The task is to find the pressure that brings the minimum direct gap of Sr2ZrTiO6 (Amm2) to 2.745 eV, within 0.020 eV. Each run is a calculation with PBEsol in VASP 6.6.1. Only the settings 0, 2, 4, 6 and 8 GPa are available for the calculations.

We begin at 0 GPa. The result is 3.073 eV.

The first setting lies at the end of the range. Its value is too high. So the search continues on the one side that is left, with 4 GPa. This gives 2.877 eV.

We draw a straight line through the last two results. It meets the target near 6.7 GPa. We run at 6 GPa, the closest setting, and get 2.789 eV.

The direction is correct. The step was too small, so we try 8 GPa. This gives 2.708 eV.

The settings 6 GPa and 8 GPa are neighbours. The target 2.745 eV lies between their results. Neither result is within the tolerance, however. The closer of the two is 8 GPa, with 2.708 eV. A straight line between the two results reaches the target at about 7.1 GPa.